Among 11 crystals that contain magnesium, I looked for one with a minimum direct gap of 4.98 eV to within 0.20 eV, running r2SCAN in GPAW on one candidate after the other. Before these calculations, the structures had been relaxed with PBE.

For each candidate the mean atomic mass is already available, as listed here.

| candidate | structure | mean atomic mass (u) |
|---|---|---|
| MgZnAl4O8 | F-43m | 23 |
| MgCd2Te2Se | P3m1 | 97 |
| MgZn2O3 | P3m1 | 34 |
| MgSiP2 | I-42d | 29 |
| MgH4Cl2O2 | C2/m | 15 |
| MgHgTeSe | R3m | 108 |
| MgZnO2 | Pmn2_1 | 30 |
| CsRbMg2Cl6 | P-6m2 | 48 |
| Mg2ZnTe2S | P3m1 | 67 |
| Mg4Te3Se | P-43m | 70 |
| MgGeN2 | P3m1 | 31 |

Earlier results for crystals that contain magnesium show that those with a higher mean atomic mass mostly have a smaller minimum direct gap. That guides the choice of the next candidate. I started with MgCd2Te2Se and got a minimum direct gap of 0.93 eV. The result is below the target, so I moved to a crystal with a lower mean atomic mass, namely MgZn2O3 at 34 u. It gives 1.69 eV. The last result lies below the target. Going to a lower mean atomic mass, the choice is MgH4Cl2O2 with 15 u, giving 6.14 eV. From the last two results, the linear estimate is a mean atomic mass of about 20 u. Among those left, MgZnAl4O8 is nearest with 23 u. It gives 5.02 eV. That result is within the tolerance of the target, so this is the crystal the search was after.